Selection by ionisation energy from films that contain titanium

The search covers 8 films that contain titanium. Ionisation energy is calculated successively with PBE in VASP until a value within 0.10 eV of 6.60 eV is found. Crystal structures were relaxed with PBEsol before these calculations.

Table: band gap per candidate, from earlier calculations.

```
candidate	crystal structure	film	band gap (eV)
Cs2TiCl6(111)	Fm-3m	11.8 Å	2.346
Hf2Ti2SeO7(100)	–	8 Å, Se at the surface	2.603
TiInF4(110)	P-43m	7.2 Å	0.173
TiGeO4(010)	Cmmm	9.6 Å	0.765
TiO2(001)	Pnma	18.0 Å	2.642
Ti2InN3(10-10)	P-3m1	5.3 Å	0.876
Sr2TiO4(001)	I4/mmm	18.8 Å	2.024
Hf2Ti2TeO7(100)	–	12 Å, Te at the surface	0.493
```

Trend used for selection, valid for films that contain titanium: a larger band gap usually goes with a higher ionisation energy, according to earlier results.

Candidate 1: Sr2TiO4(001), result 4.02 eV. Below target. A candidate with a larger band gap is taken: TiO2(001), band gap = 2.642 eV, giving 6.61 eV. The crystal sought has been found, after two runs.